# A survey of crystals that contain gallium for a target volume per atom

Among 11 crystals that contain gallium, we seek one whose volume per atom is 21.231 Å³ within 0.800 Å³, calculating candidates one by one with PET-OMat-S in UPET.

The following table lists the known mean atomic mass of all candidates.

```json
[
  {"candidate": "AlGaIn2N4 (P222_1)", "mean atomic mass (u)": 47.80},
  {"candidate": "ScGaN2 (C2/m)", "mean atomic mass (u)": 35.67},
  {"candidate": "Ga2SbP (P4/mmm)", "mean atomic mass (u)": 73.05},
  {"candidate": "AlGa2InSb4 (Pc)", "mean atomic mass (u)": 96.04},
  {"candidate": "GaCoCuRu (P4mm)", "mean atomic mass (u)": 73.32},
  {"candidate": "Ga2InN3 (Cm)", "mean atomic mass (u)": 49.38},
  {"candidate": "Ga3SbAs2 (Imm2)", "mean atomic mass (u)": 80.13},
  {"candidate": "GaTlTe2 (I4/mcm)", "mean atomic mass (u)": 132.33},
  {"candidate": "Ga6As3PN2 (P31m)", "mean atomic mass (u)": 58.51},
  {"candidate": "Ga5Sb3AsP (R3m)", "mean atomic mass (u)": 81.98},
  {"candidate": "Al7GaN8 (P3m1)", "mean atomic mass (u)": 23.17}
]
```

In earlier results for crystals that contain gallium, the mean atomic masses and volumes per atom have mostly risen together, a higher mean atomic mass usually meaning a larger volume per atom. The selection follows this pattern.

The calculation for Ga2InN3, the first candidate, yields 13.147 Å³. As the result falls short of the target, the next candidate should have a higher mean atomic mass. Ga3SbAs2, with 80.13 u, yields 25.781 Å³. Joining the last two results by a straight line suggests a mean atomic mass near 69.06 u. Among those left, Ga2SbP (73.05 u) is the nearest and gives 21.021 Å³. This crystal therefore meets the requirement, and the search is complete.